The aim is to find, among 12 sheets that contain chlorine, one with an ionisation energy of 7.8 eV, to within 0.1 eV. Candidates are calculated one after another with HSE06, using VASP 6.6.1. All structures used here come from an earlier relaxation with PBE. Earlier calculations give the following values of band gap for the candidates.

| candidate | band gap (eV) |
|---|---|
| YCl3 | 6.6 |
| LiScCl4 | 4.7 |
| NiCl2 | 4.2 |
| MgZnCd2Cl8 | 5.6 |
| MnCl2 | 4.8 |
| InCl | 3.5 |
| CuTe2Cl | 1.8 |
| FeCl3 | 2.9 |
| CaCdCl4 | 5.5 |
| PbCl2 | 4.1 |
| ScCl3 | 5.5 |
| PbBrCl | 3.8 |

In previous results for sheets that contain chlorine, the ionisation energy is mostly higher when the band gap is larger. That trend guides which candidate to try. Candidate 1 is LiScCl4. The calculation gives 8.8 eV. Above the target. Next is InCl, with a band gap of 3.5 eV, which is smaller. The calculation gives 5.7 eV. A straight line through the last two results puts the target at a band gap of about 4.3 eV. Of the crystals left, NiCl2 comes nearest, at 4.2 eV, and gives 8.2 eV. The linear estimate from the last two results is a band gap of about 4.1 eV. The closest remaining candidate is PbCl2 (4.1 eV). It gives 8.1 eV. Too high, so a smaller band gap is wanted next. PbBrCl, with 3.8 eV, gives 7.8 eV. Since this lies within the tolerance, the search ends with this crystal.